# Finding a target band gap among crystals that contain fluorine

Calculations with HSE06@PBE in GPAW 26.7.0 are used to identify which of 15 crystals that contain fluorine has a band gap of 6.33 eV, to within 0.20 eV. They are done one candidate at a time. Before the present calculations, all structures were relaxed with r2SCAN. The candidates and their known mean atomic mass are as follows.

```
candidate	structure	mean atomic mass (u)
NaZnF3	Pnma	29
Rb2HgF4	I4/mmm	64
KSrCO3F	P-6m2	29
K3InF6	Fm-3m	35
NaSrCO3F	P-6m2	27
KAgF2	P-3m1	46
CsNaBeF4	P6_3	34
SnClF	P4/nmm	58
KIF4	I4/mcm	40
CsHF2	I4/mcm	43
LaTeF	P6_3mc	95
Cs3CdPb2F9	P-3m1	73
Rb2KAsCl5F	I4mm	48
KAlF4	I-4m2	24
CaZnBiF	P4/nmm	83
```

For crystals that contain fluorine, earlier results indicate that a higher mean atomic mass mostly goes with a smaller band gap, and the choice of candidates is guided by this.

1. The search opens with Rb2KAsCl5F. Its band gap is 4.49 eV.
2. The value is below the target, which points to a lower mean atomic mass. Accordingly, NaZnF3 (mean atomic mass 29 u) is calculated and gives 6.38 eV.

The target is met by NaZnF3, which gives 6.38 eV.